Among 15 films that contain gallium, we want the one whose ionisation energy lies within 0.1 eV of 5.7 eV. We calculate the ionisation energy for one candidate at a time with PBE, using Quantum ESPRESSO. The table below lists the mean nearest-neighbour distance of each candidate, taken from earlier calculations.

| candidate | crystal structure | film | mean nearest-neighbour distance (Å) |
|---|---|---|---|
| Ga5AsP4(010) | Cm | 3.9 Å | 2.324 |
| GaAlN2(010) | Pmc2_1 | 5.5 Å | 1.849 |
| GaIn5P6(10-10) | P31m | 6.2 Å | 2.496 |
| GaCuS2(11-20) | P3m1 | 7.6 Å | 2.258 |
| Ga2O3(110) | C2/m | 9.0 Å | 1.858 |
| GaInAsP(11-20) | P3m1 | 4.1 Å | 2.403 |
| Ga5BiSb4(11-20) | R3m | 8.9 Å | 2.693 |
| Ga3SbAsP(11-20) | P3m1 | 4.1 Å | 2.420 |
| Al5Ga2N7(11-20) | – | 11 Å, Ga at the surface | 1.882 |
| Ga2BiP(11-20) | R3m | 8.4 Å | 2.483 |
| AlGa2As2P(100) | Imm2 | 8.0 Å | 2.397 |
| AlGaIn2N4(010) | Cm | 8.4 Å | 1.955 |
| Al2Ga3P5(100) | I-4m2 | 7.8 Å | 2.354 |
| GaIn2As2P(11-20) | P3m1 | 4.2 Å | 2.481 |
| GaInAsN(11-20) | P3m1 | 3.7 Å | 2.095 |

We rely on a trend seen earlier for films that contain gallium: where the mean nearest-neighbour distance is larger, the ionisation energy is mostly lower. This helps decide which candidate comes next. Run 1: AlGaIn2N4(010), giving 5.3 eV. That is below the target, so the next candidate should have a smaller mean nearest-neighbour distance: GaAlN2(010), whose mean nearest-neighbour distance is 1.849 Å. It gives 5.7 eV. That result is within the tolerance, so this crystal is the one sought.